Density of TaP (I4_1md) as a function of strain along [001] under uniaxial stress

We look for the strain along [001] under uniaxial stress that gives TaP (I4_1md) a density of 11.690 g/cm³, to within 0.010 g/cm³. Each run is an LDA calculation in GPAW. Only a limited set of settings is available. It consists of -2, -1, 0, +1 and +2 %.

The search begins at 0 %, with a result of 11.583 g/cm³. Our value is too low. Because stretching a crystal usually lowers its density, the search moves toward -2 %. That run gives 11.691 g/cm³. This is within the tolerance. The search ends. Between the runs, an interpolation puts exactly 11.690 g/cm³ at about -1.98 %.